# Finding the biaxial strain in the (0001) plane that gives Ta3AlC2 (P6_3/mmc) a chosen volume per atom

The question is this. At what biaxial strain in the (0001) plane does the volume per atom of Ta3AlC2 (P6_3/mmc) reach 13.246 Å³, within 0.030 Å³? We answer it with PBEsol calculations in Quantum ESPRESSO 7.5. We can only run the calculations at 0, +1.2, +2.4 and +3.6 %.

To begin, we take +3.6 %. This yields 13.580 Å³. The current value is too high. It is known that stretching a crystal usually gives it more volume. This points towards +1.2 %, which gives 13.233 Å³. That is close enough to 13.246 Å³. The search stops after two runs.